Goal: among 15 crystals that contain aluminium, one with a formation energy of -2.3987 eV/atom, within 0.1000 eV/atom. The formation energy is calculated per candidate with SevenNet-l3i5 in SevenNet. Earlier calculations give the mean nearest-neighbour distance for every candidate. These values are collected in the following table.

| candidate | mean nearest-neighbour distance (Å) |
|---|---|
| Sc3AlGa4O12 (R3) | 1.96 |
| AlGaInSb3 (P3m1) | 2.72 |
| AlIn4N5 (R-3m) | 2.28 |
| Sc5Al2Sb7 (C2/m) | 2.88 |
| MgAlSi (P4/nmm) | 2.67 |
| AlGa3Ag4Te8 (C2) | 2.70 |
| AlInBiP (P3m1) | 2.54 |
| AlB2N3 (Cmc2_1) | 1.62 |
| SmAlGe (I4_1md) | 2.70 |
| Mg3AlGaO6 (R3m) | 1.96 |
| LuAlSi2O7 (C2/c) | 1.71 |
| La2AlBiO6 (P4/mmm) | 2.14 |
| ZrAl6W (C2/m) | 2.70 |
| Al3GaIn4S12 (R3) | 2.45 |
| Mg10AlAs (Amm2) | 3.06 |

Earlier results for crystals that contain aluminium suggest a rule. Those with a larger mean nearest-neighbour distance mostly show a higher formation energy, and this steers the choice.

1. Starting with SmAlGe, we get -0.6792 eV/atom.
2. We need a lower value and therefore a smaller mean nearest-neighbour distance. The next candidate, Sc3AlGa4O12 (1.96 Å), yields -2.5646 eV/atom.
3. This is too low, so the next candidate has a larger mean nearest-neighbour distance: La2AlBiO6, with 2.14 Å. It gives -2.3365 eV/atom.

This crystal meets the target of -2.3987 eV/atom, and the search stops here.